The question here is at which share of Zn replaced by Mg the formation energy of Zn3Cd3Se2S4 (P3m1) reaches -0.7737 eV/atom, within 0.0100 eV/atom. We answer it with SevenNet-0 calculations in SevenNet 0.13.0. The available settings are limited to 0, 33.3, 66.7 and 100 %.

At 0 %, the first calculation yields -0.6826 eV/atom.

The value from the first run, made at one end of the range of settings, is too high. The remaining candidates all lie on one side of it. Taking 33.3 % next, we get -0.7673 eV/atom. That is within the tolerance, so the search ends here.